Which strain along [001] under uniaxial stress gives ZrSi3O8 (Fmm2) the volume per atom I wanted

I wanted to find the strain along [001] under uniaxial stress at which ZrSi3O8 (Fmm2) has a volume per atom of 20.973 Å³, give or take 0.010 Å³, and used PBE in SIESTA to get there. Keep in mind that I can only compute at -3, -2, -1 and 0 %.

At -1 % the first calculation gives 21.055 Å³.
The current value is too high. I went to -2 % because stretching a crystal usually gives it more volume, and that run returned 20.976 Å³.
This is close enough to 20.973 Å³, so no further runs were needed.